# Dependence of the energy above the bulk of SbP (Aem2) on the number of layers and choice of a working point

At which number of layers does the energy above the bulk of SbP (Aem2) reach 0.69 J/m², within 0.01 J/m²? This is answered by calculations with PBE+D3(BJ) in GPAW. The possible settings for a run are limited to 1, 2, 3 and 4 layers, so the answer has to be found among these values.

At 3 layers, the starting point, the calculation gives 0.77 J/m². The result exceeds the target. With only one run the direction is unclear, so 4 layers is tried as a second point and gives 0.78 J/m². The value moved away from the target. We therefore go to the other side, to 1 layer, and obtain 0.69 J/m². The result lies close enough to the target of 0.69 J/m², and the search stops after three runs.